## Finding the strain along [0001] under uniaxial stress that gives GaCuO2 (R-3m) the wanted minimum direct gap

The question is simple to state: what strain along [0001] under uniaxial stress gives GaCuO2 (R-3m) a minimum direct gap of 1.61 eV, to within 0.01 eV? Calculations with PBEsol in the unnamed code provide the answer. For this question, I am limited to -0.8, 0, +0.8 and +1.6 %.

The first run, at 0 %, gives 1.66 eV. That is too high, and a single run does not tell me which way to go, so I make a second run at −0.8 %. It gives 1.71 eV. The linear estimate from the last two runs puts the target at about +0.80 %. The nearest setting I can use is +0.8 %, and there I get 1.60 eV. This is within the tolerance, so the search ends here.